Problem: at which thickness of a film with (100) faces does the ionisation energy of Si2CN4 (Aea2) reach 6.766 eV, within 0.005 eV? I answer this with PBE+D3 calculations in CP2K 2026.2. The structures used here had already been relaxed with PBE. For the calculations, I am limited to 5.5, 8.3, 11.1 and 13.8 Å.

My first calculation is at 8.3 Å, and the result is 6.698 eV. This is too low, and one run does not tell me which way to go, so I try 13.8 Å. It gives 6.766 eV. That is close enough to the target of 6.766 eV, and I stop.